### Finding a crystal with a given minimum direct gap among crystals that contain selenium

Here it is shown how one of 8 crystals that contain selenium can be found with a minimum direct gap within 0.05 eV of 1.35 eV. Each calculation is made with LDA in PySCF and covers a single candidate. Before these calculations, the crystal structures had been relaxed with HSE06+D3. The mean atomic mass of each candidate is already known and is listed in the following table.

| candidate | structure | mean atomic mass (u) |
|---|---|---|
| InSe | P6_3/mmc | 97 |
| Bi4Sb2Se3 | P-3m1 | 146 |
| Bi2Te2Se | R-3m | 150 |
| Mo4Se7S | R3m | 81 |
| Se2C | rutile | 57 |
| Bi4P2Se3 | P-3m1 | 126 |
| Bi4As2Se3 | P-3m1 | 136 |
| MoSe2 | P6_3/mmc | 85 |

The choice of candidates can be guided by earlier results for crystals that contain selenium. In those, the minimum direct gap was mostly smaller when the mean atomic mass was higher. The calculation is first made for Bi4As2Se3, giving 0.31 eV. The result lies below the target. For this reason InSe is taken next, as its mean atomic mass is lower (97 u). A value of 0.24 eV is obtained. For InSe, the result moved away from the target rather than towards it. It can be seen that mean atomic mass is not the only thing that matters. The search is therefore carried on. A lower mean atomic mass should bring the value up, so Se2C is chosen, with 57 u. Its result is 2.37 eV. By a linear estimate through the last two points, a mean atomic mass of about 76 u would be needed. Of the candidates not yet calculated, Mo4Se7S comes nearest, at 81 u, and its result is 1.33 eV. The target, 1.35 eV, is met within the tolerance, so the search ends with this crystal after four runs.